# Finding a target effective hole mass among crystals of space group P31m

The task is to find which of 12 crystals of space group P31m has an effective hole mass of 0.34 mₑ, within 0.01 mₑ. We calculate the effective hole mass one candidate at a time with PBE+D3(BJ) in GPAW.

The table below lists the band gap of each candidate from earlier calculations.

```
candidate      band gap (eV)
Ga3In9TeSe9S2          0.369
Ga12TeSe6S5            1.018
Ga3In9TeSe6S5          0.581
Ga6In6TeSe5S6          0.502
AlGa9In2Se12           0.844
GaIn3TeSe2S            0.394
Al4Te2SeS              0.857
Al2GaIn9Se12           0.586
Hf3SeS5                0.725
Al2Ga9InSe12           1.002
AlGa9In2Se3S9          1.291
Al3Ga3Sb3AsP2          0.306
```

For crystals of space group P31m, earlier results link a larger band gap to a larger effective hole mass in most cases, and the search follows this trend.

The first candidate is Al3Ga3Sb3AsP2, with an effective hole mass of 0.16 mₑ. To raise the value, we pick a crystal with a larger band gap, Hf3SeS5 at 0.725 eV. It gives 0.57 mₑ. The linear estimate from the last two results points to a band gap near 0.490 eV. We take Ga6In6TeSe5S6 (0.502 eV), the nearest of those left, and get 0.34 mₑ. The result lies within the tolerance, so this is the crystal we look for, found after three runs.